Finding the pressure at which BaLiAs (P-6m2) reaches a target density

For BaLiAs (P-6m2), the pressure is sought at which the density equals 4.70 g/cm³ to within 0.01 g/cm³. The runs use PBEsol in GPAW 26.7.0. Calculations can be done at 0, 0.5, 1 and 1.5 GPa and at no other setting.

At 1.5 GPa, the first run gives 4.75 g/cm³. It is known that pressure raises the density. With the current value too high, the search continues at 0.5 GPa, which yields 4.64 g/cm³. A straight line through the last two runs reaches the target at about 1.05 GPa. The nearest setting available is 1 GPa, which gives 4.70 g/cm³. The result lies close enough to 4.70 g/cm³, so the search stops after three runs.

The runs discussed so far appear in the table below, in chronological order.

```json
[
  {"pressure (GPa)": 1.5, "density (g/cm³)": 4.75},
  {"pressure (GPa)": 0.5, "density (g/cm³)": 4.64},
  {"pressure (GPa)": 1, "density (g/cm³)": 4.70}
]
```